**The biaxial strain in the (010) plane required for a target mean nearest-neighbour distance of W3MoSi7Ge (Amm2)**

Which biaxial strain in the (010) plane gives W3MoSi7Ge (Amm2) a mean nearest-neighbour distance of 2.636 Å, within 0.006 Å? Runs with PBE in VASP settle the question. Calculations are available only at the following settings: -3, -1.5, 0, +1.5 and +3 %.

The first run, at 0 %, gives 2.612 Å. The value so far is too low. Since stretching a crystal usually moves its atoms apart, the next run uses +3 %, which gives 2.655 Å. The last two runs, joined by a straight line, meet the target at about +1.7 %. The run at +1.5 %, the nearest available, gives 2.638 Å. With this value inside the tolerance, the search is complete after three runs.